# Finding the biaxial strain in the (001) plane that gives GeSnO2 (P4/nmm) a target band gap

The aim is to find the biaxial strain in the (001) plane that brings the band gap of GeSnO2 (P4/nmm) to 1.87 eV, within 0.02 eV. Each run is an HSE06@PBE calculation in GPAW 26.7.0. The crystal structures had been relaxed with rev-vdW-DF2 before these calculations. For reference, the available settings are 0, +1.5, +3 and +4.5 %, and no others.

Starting at 0 %, the calculation gives 1.54 eV. Since the first run already used the outermost setting and fell short, only one side of the range is left to try. With +3 %, the value comes out at 1.86 eV. The result meets the target within the tolerance, which ends the search after two runs.